Search for a target mean nearest-neighbour distance among crystals with the spinel structure

The mean nearest-neighbour distance of 8 crystals with the spinel structure is calculated one candidate at a time, with SCAN in VASP, until one comes within 0.01 Å of 2.81 Å.

The table below lists each candidate together with its mean atomic mass, which is already known.

```
candidate  mean atomic mass (u)
Al2CdS4                      42
CaCo2S4                      41
MgCo2S4                      39
Y2CdS4                       60
Sc2CdS4                      47
ZrSi2N4                      29
Al2CdSe4                     69
Al2CdTe4                     97
```

For crystals with the spinel structure, a higher mean atomic mass has in earlier results usually been accompanied by a larger mean nearest-neighbour distance. The next candidate was selected accordingly.

MgCo2S4 is calculated first and gives 2.30 Å.

This result is too low, so a crystal with a higher mean atomic mass is taken next: Al2CdSe4, with 69 u. It gives 2.58 Å.

The straight line through the two latest results indicates a mean atomic mass of about 94 u. Among those left, Al2CdTe4, at 97 u, is nearest. It yields 2.80 Å.

Its value lies within the tolerance, and it is thus the crystal sought.